## Finding a crystal with a chosen volume per atom among crystals of two elements

To find which of 11 crystals of two elements has a volume per atom of 17.44 Å³ within 0.80 Å³, I calculated the volume per atom for one candidate at a time with PW91 in VASP 6.6.1. The mean atomic mass is already known for every candidate, as listed below.

| candidate | mean atomic mass (u) |
|---|---|
| AlAs (zinc blende) | 50.95 |
| InP (zinc blende) | 72.90 |
| InTe (rock salt) | 121.21 |
| VS2 (CdI2 type) | 38.35 |
| InAs (zinc blende) | 94.87 |
| GaN (wurtzite) | 41.87 |
| MgO2 (Pa-3) | 18.77 |
| Cu3Au (Cu3Au type) | 96.90 |
| MoTe2 (P6_3/mmc) | 117.05 |
| TiC (WC type) | 29.94 |
| Eu2O3 (P-3m1) | 70.38 |

For crystals of two elements, previous results suggest that the mean atomic mass and the volume per atom tend to rise together. So a candidate with a higher mean atomic mass is likely to have a larger volume per atom as well.

The calculation for InTe, the first candidate, gives 31.17 Å³. The result is above the target, so I moved to a crystal with a lower mean atomic mass, namely AlAs (50.95 u). That gives 23.53 Å³. We are above the target, so I chose TiC, which has a lower mean atomic mass (29.94 u). The calculation gives 10.83 Å³. A straight line through the last two results puts the target at a mean atomic mass of about 40.88 u. Of the remaining candidates, GaN comes nearest (41.87 u), and it gives 11.75 Å³. Here is where things stand after four runs: no match. The rule we searched by, together with what the runs gave, puts the mean atomic mass of the wanted crystal somewhere from 41.87 u to 50.95 u. None of the remaining untried candidates sits in that range. Of everything computed, GaN came nearest, with 11.75 Å³.